Finding a target formation energy among crystals that contain indium

Out of 11 crystals that contain indium, we look for a crystal whose formation energy comes to −0.485 eV/atom, allowing 0.020 eV/atom. Its formation energy is computed candidate by candidate with PBE+D3(BJ) in GPAW 26.7.0.

For each candidate, the mean atomic mass is known in advance, as shown in the following table.

| candidate | structure | mean atomic mass (u) |
|---|---|---|
| In4Te3S3 | C2/m | 93.83 |
| InAuSn | I4mm | 143.50 |
| InSbTe3 | R3m | 123.88 |
| In8Te2Se3S3 | P3m1 | 94.18 |
| Ga4In2Se3S3 | Cm | 70.14 |
| InSb3Te6 | Cm | 124.57 |
| LuIn2Bi2As | P-6m2 | 149.58 |
| In2SbBr | Cm | 107.83 |
| In4SeS3 | P-3m1 | 79.30 |
| InSb3Te5Se | Cm | 119.71 |
| In2Te2S | R3m | 103.38 |

Among crystals that contain indium, a higher mean atomic mass has mostly gone together with a higher formation energy in earlier results, and the search uses this to decide which candidate to try. The first candidate is LuIn2Bi2As, and its formation energy comes out as −0.147 eV/atom. Being above the target, the result points toward a lower mean atomic mass, so we calculate In2Te2S (103.38 u) and find −0.338 eV/atom. Since the value lies above the target, we turn to a crystal with a lower mean atomic mass, namely In4SeS3 with 79.30 u, and obtain −0.573 eV/atom. From the last two points, a straight line reaches the target at a mean atomic mass of about 88.32 u. We therefore calculate In4Te3S3, whose mean atomic mass of 93.83 u is closest, and obtain −0.417 eV/atom. The results gathered so far, read alongside the rule that steered the search, point to a mean atomic mass somewhere between 79.30 u and 93.83 u for the crystal we are looking for. None of the remaining candidates lies in that range, so the search stops here. Of all the crystals computed, In4Te3S3 came nearest, at −0.417 eV/atom.